### Search among crystals of space group P-6m2 for a given effective hole mass

Target: an effective hole mass of 0.70 mₑ, within 0.03 mₑ. Candidates: 12 crystals of space group P-6m2. Method: PBEsol in VASP 6.6.1, one candidate at a time.

Earlier calculations provide the minimum direct gap for all candidates, as listed here.

| candidate | minimum direct gap (eV) |
|---|---|
| Sc2AlGaO6 | 3.349 |
| Mg3SeS2 | 2.097 |
| Pb6SeS5 | 1.175 |
| Sc7GaN8 | 1.395 |
| RbSr2AsI2 | 0.822 |
| Sc2TiN2O2 | 1.373 |
| Ca2AsBr | 1.223 |
| Mg2PCl | 1.151 |
| CaPbO2 | 1.745 |
| KZnSb | 0.616 |
| MgZnO2 | 1.917 |
| SrLa3As3S | 0.949 |

Among crystals of space group P-6m2, a larger minimum direct gap mostly goes with a larger effective hole mass. Earlier results show this, and the search uses it. First candidate: SrLa3As3S. Result: 0.33 mₑ. Too low. We pick a candidate with a larger minimum direct gap, MgZnO2 (1.917 eV). The result is 1.00 mₑ. A straight line through the last two results points to a minimum direct gap of about 1.484 eV. So Sc7GaN8, with 1.395 eV, is next. This gives 0.31 mₑ. A linear estimate from the last two results gives a minimum direct gap of about 1.690 eV. The closest remaining candidate is CaPbO2, at 1.745 eV. The result is 0.72 mₑ. This crystal meets the target of 0.70 mₑ. The search ends here.